At which pressure does LiCu4As2P (P4/mmm) have a volume per atom of 14.95 Å³, to within 0.20 Å³? We address this with PET-OMAD-S calculations in UPET 0.3.1. Only the settings 0, 4, 8, 12 and 16 GPa were available for the runs.

The starting point is 0 GPa. It gives 18.74 Å³. The result so far is too high. It is known that pressure lowers the volume per atom. The next run therefore uses 8 GPa. It gives 16.26 Å³. A linear estimate from the last two points puts the target near 12.2 GPa. We run at 12 GPa, the closest setting available. The result is 15.56 Å³. By a linear estimate, the target lies at roughly 15.5 GPa. The run is made at 16 GPa, the nearest available setting. It returns 15.04 Å³. The result falls within the tolerance. In total, the search took four runs.